**Selecting crystals that contain magnesium by electronic permittivity**

The electronic permittivity of 10 crystals that contain magnesium is calculated one by one with PBEsol in Quantum ESPRESSO 7.5 until one comes to 3.769 within 0.100. For each candidate, the minimum direct gap is known from earlier calculations:

```
candidate   structure  minimum direct gap (eV)
NaMgF3           Cmcm                      6.7
Mg2GaAgSe4      I-42m                      1.3
Mg2ZnO3         P-3m1                      3.2
MgTe           P6_3mc                      2.4
Mg2ZnCdSe4         Pm                      1.3
MgAl2O4        spinel                      5.2
Mg2GeO4        spinel                      3.2
Mg2BrCl3        P-6m2                      2.8
MgSe        rock salt                      2.5
MgGa2O4        spinel                      3.3
```

The candidates are crystals that contain magnesium. Earlier results for crystals that contain magnesium indicate that a larger minimum direct gap mostly comes with a lower electronic permittivity, and this guides which candidate is tried.

The first candidate is Mg2GaAgSe4, with an electronic permittivity of 6.541.

Above target, so a larger minimum direct gap is needed. Mg2ZnO3, at 3.2 eV, gives 3.777.

With this result the crystal meets the target of 3.769, after two runs in all.